Calculations with PBEsol in VASP serve to determine the biaxial strain in its plane at which WS2 (single layer) reaches a mean nearest-neighbour distance of 2.396 Å, within 0.001 Å. The accessible settings are limited to -1, -0.5, 0, +0.5 and +1 %, and no intermediate values can be run.

The first run, at 0 %, gives 2.399 Å.
At this stage the value is too high. Given that stretching a crystal usually moves its atoms apart, -0.5 % is the setting to try next, and it gives 2.396 Å.
This meets the target of 2.396 Å within the tolerance, and no further runs are needed after two runs.